**Search over biaxial strain in the (001) plane for a chosen volume per atom of AlIn3N4 (Cm)**

TPSS calculations in VASP are used to find the biaxial strain in the (001) plane at which AlIn3N4 (Cm) has a volume per atom of 14.359 Å³, to within 0.020 Å³. Calculations can be done at -1.5, -0.75, 0, +0.75 and +1.5 % only.

At 0 % the calculation gives 14.481 Å³. Current value: too high. It is known that stretching a crystal usually gives it more volume. This points to −1.5 % as the next setting, and it gives 14.249 Å³.

The last two points put the target near −0.79 % on a straight line. Run at −0.75 %, the nearest available, gives 14.366 Å³. That lies close enough to the target of 14.359 Å³, and the search stops here after three runs.